Lattice parameter c of ZrNbN2 (Pmma) as a function of share of N replaced by O

PBEsol calculations in Quantum ESPRESSO locate the share of N replaced by O that gives ZrNbN2 (Pmma) a lattice parameter c of 5.292 Å, within 0.001 Å. The setup permits calculations at 0, 6.25, 12.5 and 25 % and at no other settings.

Starting at 0 %, the result is 5.298 Å.

The search opens at the extreme end of the range, and the result there is too high. That leaves settings on one side only. We run 6.25 % next and obtain 5.292 Å.

This is close enough to 5.292 Å to meet the tolerance, so no further runs follow.